Target: a volume per atom of 31.693 Å³ for AlGaInSb3 (Imm2), within 0.010 Å³. Setting varied: strain along [001] under uniaxial stress. Each run is calculated with PBE+D3 in CP2K. The workflow accepts -1, -0.5, 0, +0.5 and +1 % as settings and no others.

The search starts at -0.5 %, where the result is 31.642 Å³. The result is too low, and because stretching a crystal usually gives it more volume, the search moves to +0.5 %. This run gives 31.751 Å³.

From the last two runs, a linear estimate places the target at about -0.03 %. At 0 %, the nearest setting available, the result is 31.697 Å³. The target of 31.693 Å³ is met within the tolerance after three runs.